The task is to find the share of Ta replaced by Nb that brings the volume per atom of TaC (rock salt) to 11.33 Å³ within 0.01 Å³. To this end, calculations were performed with PET-OMat-S in UPET 0.3.1. The available settings are limited to 0, 25, 50, 75 and 100 %, and calculations at intermediate values are not possible.

The initial run was made at 25 % and produced 11.27 Å³. The value falls short of the target, but from one run it cannot be told which way to go. A second calculation at 75 % was carried out for this reason and yielded 11.38 Å³. A linear estimate from the last two results places the target at about 52 %. The run was made at 50 %, the closest setting available, and yielded 11.33 Å³. This lies within the tolerance of the target, and the search is concluded after three runs.